The aim here is to find the thickness of a film with (11-20) faces at which Al3GaSb2P2 (R3m) has an ionisation energy of 4.96 eV, to within 0.02 eV, using PBE in VASP. The choice is restricted to the settings 4.2, 6.2, 8.3 and 10.4 Å, since runs are possible at these values only.

The search begins at 8.3 Å, with a result of 5.07 eV. The result lies above the target. To learn which way to go, we add a run at 10.4 Å, which gives 4.96 eV. With the result inside the tolerance around the target of 4.96 eV, the search is complete.